Reaching a target density for CdHgS2 (Pmm2) by adjusting the biaxial strain in the (100) plane

The target is a density of 6.02 g/cm³ for CdHgS2 (Pmm2). A deviation of up to 0.01 g/cm³ is acceptable. We change the biaxial strain in the (100) plane and calculate with PET-OMat-S in UPET 0.3.1. Only the following settings can be chosen for a run: -3, -2, -1 and 0 %.

At 0 %, the first calculation yields 5.90 g/cm³. The current value is too low. Here the physics helps, since stretching a crystal usually lowers its density. The next setting is therefore -1 %. It gives 5.96 g/cm³. Let us use a straight line through the last two results. It suggests about -2.0 %. The closest setting we can run is -2 %. The result there is 6.02 g/cm³. This value lies within the tolerance. The search ends after three runs.